The task is to find the pressure that gives CaS (rock salt) a change in volume per atom of -5.1 %, to within 0.3 %. The change in volume per atom is calculated with PBEsol in VASP. The settings open to calculation are 1, 2, 3 and 4 GPa.

We begin at 4 GPa. The result is -5.6 %. The opening run sat at one end of the range of settings. Its value is too low. This leaves only the settings on one side. The search continues with 3 GPa, which yields -4.3 %. The results for 3 GPa and 4 GPa enclose the target of -5.1 %. These two settings are adjacent among those available. Neither is close enough to the target. The better of the pair is 4 GPa, at -5.6 %. A straight line through both results crosses the target at roughly 3.6 GPa.